## Search over strain along [0001] under uniaxial stress for a target uniaxial stress of Mo6SnS8 (R-3)

Calculations with GFN1-xTB in tblite were used to find the strain along [0001] under uniaxial stress giving Mo6SnS8 (R-3) a uniaxial stress of 2.46 GPa, within 0.30 GPa. No runs were possible between or beyond the listed settings, which were -1.6, -0.8, +0.8 and +1.6 %.

The search began at −0.8 %, which gave −1.42 GPa. The value so far was too low. Since more stretching needs more tensile stress, the next run used +1.6 %, which gave 2.60 GPa. That met the target of 2.46 GPa within the tolerance, so the search stopped. Interpolation between the runs put the exact value of 2.46 GPa at about +1.516 %.